This search looks for the biaxial strain in the (0001) plane at which the in-plane stress of Zn2SeS (P3m1) equals 2.802 GPa, to within 0.300 GPa. All runs are done with LDA in CP2K. A run can be set up at -2.4, -1.2, +1.2 and +2.4 %, but not at any other setting.

At -2.4 %, the first value is -3.991 GPa.
So far the result is too low. It is known that more stretching needs more tensile stress. This points to +1.2 % as the next setting, which gives 1.806 GPa.
The target is still ahead in the same direction. The next run is at +2.4 %. It gives 3.468 GPa.
Both +1.2 % and +2.4 % fall outside the tolerance, although the target of 2.802 GPa lies between their results. They are neighbours, so no setting remains between them. The nearest result is that of +2.4 %, 3.468 GPa. A straight line through the two results meets the target near +1.9 %.